Target: a density of 7.38 g/cm³ for MnCoP (P-62m), within 0.01 g/cm³. The setting varied is share of Mn replaced by Fe, and each run uses PET-OMat-S in UPET. Runs can be performed only at 0, 33.3, 66.7 and 100 %.

The search starts at 66.7 %, which gives 7.30 g/cm³.
As the value is too low and the direction is not yet known, the next run is at 33.3 %. It yields 7.19 g/cm³.
Drawing a straight line through the last two results gives about 91 %, so the next run is at 100 %, the nearest setting. It gives 7.38 g/cm³.
That meets the target of 7.38 g/cm³ within the tolerance, and the search stops after three runs.